For AlN (P6_3/mmc), we vary the thickness of a film with (0001) faces and calculate the electron affinity with HSE06@PBE in GPAW 26.7.0 until it meets 1.908 eV, within 0.010 eV. All calculations use structures relaxed beforehand with PBE. We can run calculations only at 6.3, 8.4, 10.5 and 12.6 Å.

The search begins at 12.6 Å, with a result of 1.688 eV. Because the first run already sits at an extreme setting and its value is too low, the search can only move in one direction. The next run takes 10.5 Å and yields 1.730 eV.

We keep the direction and extend the step to 8.4 Å. The result is 1.798 eV. Since the last step did not go far enough, the next run lies beyond it, at 6.3 Å, and gives 1.914 eV. The result matches the target of 1.908 eV within the tolerance, and the search stops after four runs.